The effective hole mass across crystals that contain antimony: finding a match

We search 12 crystals that contain antimony for an effective hole mass of 0.43 mₑ, allowing a deviation of 0.09 mₑ. The calculations, one candidate at a time, use r2SCAN in VASP 6.6.1. The crystal structures used here had been relaxed beforehand with PBE. The table below lists the band gap of every candidate, taken from earlier calculations.

```
candidate	band gap (eV)
NbPb2SbO6 (Amm2)	1.7
Hg3WPb3Sb2O14 (P321)	2.1
Al2Ga2SbAs3 (Pm)	0.6
LaBeSbO (P4/nmm)	0.7
Na2TaSbO6 (R-3)	3.2
TaAg2SbO6 (R-3)	2.1
BiSbSe3 (C2)	1.0
Al2In2SbAsP2 (Pmm2)	1.0
AlGaSbAs (Pm)	0.4
Al4SbAs3 (P-43m)	1.1
Ti2AgSbO6 (R3)	2.5
Li2TaSbO6 (R-3)	3.4
```

Since earlier results for crystals that contain antimony show that those with a larger band gap mostly have a larger effective hole mass, we let the band gap guide our choice.

We begin the search with TaAg2SbO6, obtaining an effective hole mass of 1.96 mₑ. The result lies above the target. Following the rule of thumb, we pick a crystal whose band gap is smaller, namely AlGaSbAs (0.4 eV), and obtain 0.12 mₑ. A straight line through the last two results puts the target at a band gap of about 0.7 eV. Nearest remaining: LaBeSbO (0.7 eV), which gives 0.29 mₑ. Too low. A crystal with a larger band gap should bring us closer, so we try Al2In2SbAsP2 with 1.0 eV, which gives 0.19 mₑ. Against our expectation, the result for Al2In2SbAsP2 moved away from the target, a reminder that the band gap is only a rough guide. The search continues. Since we are below the target, the next candidate should have a larger band gap. We choose Al4SbAs3, whose band gap is 1.1 eV, and get 0.23 mₑ. The result lies below the target. Following the rule of thumb, we pick a crystal whose band gap is larger, namely NbPb2SbO6 (1.7 eV), and obtain 0.44 mₑ. With this result the search is over, because this crystal is the one being sought.